At which share of Y replaced by Lu does the bulk modulus of YN (rock salt) reach 179.67 GPa, within 1.00 GPa? This is determined by calculations with PBE in Quantum ESPRESSO. Runs are possible only at the following settings: 0, 25, 50 and 100 %.

The first run is made at 0 %. Result: 159.55 GPa. With the first value too low and the first setting already at the edge of the range, all remaining candidates lie on one side. The run at 25 % followed, giving 163.96 GPa. The value moved toward the target without reaching it. At 50 %, further along, 168.31 GPa is obtained. Right direction, too short a step. A run further on, at 100 %, gives 179.56 GPa. This meets the target of 179.67 GPa within the tolerance. No further runs were made.